## Matching a wanted formation energy within a set of crystals that contain lutetium

We looked for a crystal with a formation energy of -0.9323 eV/atom, within 0.1000 eV/atom, among 13 crystals that contain lutetium. Each candidate was calculated in turn with PBEsol in ABINIT. Earlier calculations had already given the mean nearest-neighbour distance for every candidate. These values are collected below.

| candidate | mean nearest-neighbour distance (Å) |
|---|---|
| NaLu2CuO4 (I-4m2) | 2.2143 |
| LuBO3 (R-3c) | 1.5499 |
| Li2LuYF8 (I-4) | 1.9447 |
| LuYO3 (P3m1) | 2.2282 |
| LuMg (CsCl type) | 3.1848 |
| LuScInN3 (I4mm) | 2.2622 |
| LuY (CsCl type) | 3.3738 |
| LuAlGa2O6 (R3) | 1.9425 |
| LuGaO3 (R3c) | 1.9865 |
| LuY3Ni4Sb4 (P-43m) | 2.6983 |
| LaLuAl2O6 (Imm2) | 1.9707 |
| LuScO3 (P3m1) | 2.1409 |
| LuYScAlO6 (R3) | 2.0061 |

The selection was guided by earlier results for crystals that contain lutetium, in which the formation energy was mostly higher where the mean nearest-neighbour distance was larger.

Starting with NaLu2CuO4, the calculation gave -2.5138 eV/atom.

The value lay below the target. The next candidate therefore had a larger mean nearest-neighbour distance: LuY3Ni4Sb4, with 2.6983 Å, which gave -0.9327 eV/atom.

The crystal examined last was accordingly the one being looked for.